The question for TaNbN2 (P-6) is at which share of Nb replaced by V its volume per atom reaches 10.865 Å³, within 0.060 Å³. We answer it with PBE calculations in VASP. The setup allows runs at 0, 33.3, 66.7 and 100 % only, and nothing in between.

At 0 %, the starting point, the result is 11.557 Å³.

The first run already used the setting at the end of the range, and its value came out too high. Only settings on one side remain, so the next run used 33.3 %, which gave 11.215 Å³.

A linear estimate from the two most recent runs gives about 67 %. The nearest available setting is 66.7 %, which yields 10.866 Å³.

This result is inside the tolerance, so the search is complete.